Which share of Te replaced by S gives CdTe (zinc blende) a volume per atom of 24.481 Å³, within 0.500 Å³? To find out, we calculate the volume per atom with PBEsol in VASP at several settings. We can carry out runs at 0, 25, 50, 75 and 100 % and at no other settings.

The search opens with a run at 0 %, which gives 34.211 Å³.

Starting at an end of the range gave a value that was too high. That leaves a single direction to search in, and the next choice is 50 %. It yields 29.241 Å³.

Drawing a straight line through the last two results, we expect the target at roughly 98 %. We run at 100 %, the closest available setting, and obtain 24.806 Å³.

That is close enough to the target of 24.481 Å³, so we stop.